**Adjustment of biaxial strain in its plane toward a set minimum direct gap for InBiSe3 (single layer)**

At which biaxial strain in its plane does the minimum direct gap of InBiSe3 (single layer) come to 1.331 eV, within 0.010 eV? This was answered with PBEsol+D3 calculations in PySCF 2.15.1. The geometries came from an earlier relaxation with PBEsol. Runs were possible only at 0, +0.75, +1.5 and +3 %.

A first calculation at 0 % returned 1.536 eV. An initial value above the target, obtained at the limit of the range, left settings on only one side to try. Next was +0.75 %: 1.493 eV. A straight line through the two latest runs gave about +3.58 % for the target, so the next run was at +3 %, the closest available. It gave 1.332 eV. The result fell inside the tolerance, so no further runs were made. The search took three runs.